## Identification of a crystal with a specified formation energy among crystals that contain beryllium

Among 9 crystals that contain beryllium, a crystal is sought whose formation energy is -0.6232 eV/atom, to within 0.0400 eV/atom. For this purpose the formation energy is calculated candidate by candidate with r2SCAN+D4 using the unnamed plane-wave code. The table below lists the mean nearest-neighbour distance of the candidates, as obtained in earlier calculations.

| candidate | structure | mean nearest-neighbour distance (Å) |
|---|---|---|
| Be2InCuS4 | I-42m | 2.197 |
| Be4S3O | P-43m | 1.877 |
| ZnBe3TeSe2S | Cm | 2.240 |
| KBeN | Cmce | 2.047 |
| Be4SO3 | P-43m | 1.747 |
| BeInN | P2_1/c | 1.876 |
| BeCd5Te4Se2 | P3m1 | 2.654 |
| Be2GaCuS4 | I-42m | 2.162 |
| LiBeN | P2_1/c | 1.763 |

For crystals that contain beryllium, a larger mean nearest-neighbour distance has mostly been found to go with a higher formation energy in earlier results, and the choice of the next candidate is guided accordingly. A value of -1.0312 eV/atom results for LiBeN, the first candidate. The value is too low. The next candidate is therefore KBeN, whose mean nearest-neighbour distance is larger, at 2.047 Å, and for which -0.6497 eV/atom is obtained. The target of -0.6232 eV/atom is met within the tolerance, and the search among the crystals ends here.